## Finding the pressure that gives TaS2 (R-3m) the right density

The aim here is to find the pressure at which the density of TaS2 (R-3m) reaches 7.17 g/cm³, within 0.03 g/cm³. Calculations with r2SCAN+D3(BJ) in VASP 6.6.1 provide the answer. Because runs can only be performed at 0, 2, 4 and 6 GPa, the question comes down to choosing among these settings.

Starting at 0 GPa, the calculation returns 6.88 g/cm³.

It is known that pressure raises the density. Since the value found so far is too low, the search shifts accordingly to 2 GPa, where the result is 7.16 g/cm³. That falls inside the tolerance, which brings the search to a close.